Here we look for the biaxial strain in the (001) plane at which the mean nearest-neighbour distance of CoSi (P2_13) equals 2.307 Å, within 0.001 Å, based on PET-OMat-S calculations in UPET. Runs are available only at the following settings: -1, -0.5, 0, +0.5 and +1 %.

A first run at -0.5 % yields 2.304 Å. The value so far is too low. Since stretching a crystal usually moves its atoms apart, the next setting to try is 0 %, and it gives 2.307 Å. That falls within the tolerance, which completes the search in two runs.